# Screening of crystals that contain nickel by density

Which of 13 crystals that contain nickel has a density of 10.372 g/cm³, within 0.200 g/cm³? Candidates were calculated one at a time with LDA in SIESTA 5.4.2. The mean atomic mass of each candidate was already known and is listed below.

```
candidate   structure  mean atomic mass (u)
Hf2TiNiSi4         Pm                    72
TaNi3            Pmmn                    89
NiRuSi2        Pmn2_1                    54
Ni2PdPtSi4         Pm                    66
InNi2Cu         F-43m                    74
Ni2Cu3           C2/m                    62
Fe4Co3Ni         Cmmm                    57
FeNiBP             Pm                    39
ScZrNi3Ru3      P-4m2                    77
NiPt3Te4          R3m                   144
NiAgPCl           R3m                    58
Al4Ni2W3         C222                    86
ZrAlInNi2        Cmmm                    70
```

The choice was guided by earlier results for crystals that contain nickel, in which a higher mean atomic mass mostly went with a higher density.

The search began with Ni2Cu3, which gave 9.750 g/cm³. Being too low, the result pointed to a higher mean atomic mass. ZrAlInNi2 (70 u) was calculated next and gave 7.603 g/cm³. Against the rule of thumb, ZrAlInNi2 took the result further from the target. The mean atomic mass was clearly not the only factor, and the search continued. Being too low, the result pointed to a higher mean atomic mass. TaNi3 (89 u) was calculated next and gave 12.858 g/cm³. A linear estimate from the last two results pointed to a mean atomic mass of about 80 u. The nearest remaining candidate was ScZrNi3Ru3 (77 u), which gave 9.632 g/cm³. Since the value fell short of the target, Al4Ni2W3, with its higher mean atomic mass of 86 u, was taken next, giving 10.460 g/cm³. This was the crystal that was sought, and the search stopped after five runs.